## Finding a given minimum direct gap among crystals that contain tin

The minimum direct gap of 11 crystals that contain tin is calculated one by one with r2SCAN (VASP) until one reaches 3.5 eV within 0.1 eV. From earlier calculations, volume per atom is already available for each candidate:

```
candidate,volume per atom (Å³)
ZnSnO3 (I4/mcm),11.76
Ge3Sn2Te3S2 (Cm),27.19
Cs2SnSe3 (C2/m),41.26
HfSiSn2O8 (Pmmm),11.21
Ge3SnTe4 (C2/m),28.03
Ge4SnTe2S3 (R3m),24.73
HfSnO4 (R-3m),10.79
Sn3PbTe4 (Pm-3m),33.01
Hf2SiSnO8 (I-4m2),11.85
SnSO (P2_13),15.71
Ba3Sn2 (P4_32_12),40.14
```

The choice of candidates relies on earlier results for crystals that contain tin, in which a larger volume per atom has mostly come with a smaller minimum direct gap.

First candidate: Ge4SnTe2S3. Minimum direct gap: 0.7 eV. This is too low, so the next candidate has a smaller volume per atom: HfSnO4, with 10.79 Å³. It gives 3.4 eV. Result for HfSnO4: 3.4 eV. Within tolerance. Search ends.